Calculations with SIESTA at the PBE level were used to find the pressure for which the lattice parameter b of NbW (Cmmm) lies within 0.0030 Å of 4.5082 Å. I could run the calculations only at the following settings: 0, 3, 6, 9 and 12 GPa.

The starting point was 0 GPa, where the value came out as 4.5630 Å.

It is known that pressure usually shortens the lattice parameters. Because the current value was too high, this pointed to 6 GPa as the next setting, and the run there gave 4.5268 Å.

From a straight line through the previous two runs, I estimated about 9.1 GPa. The nearest setting available was 9 GPa, where the value came out as 4.5101 Å.

This falls within the tolerance, and the search was complete.

The complete sequence of runs is given below.

| pressure (GPa) | b (Å) |
|---|---|
| 0 | 4.5630 |
| 6 | 4.5268 |
| 9 | 4.5101 |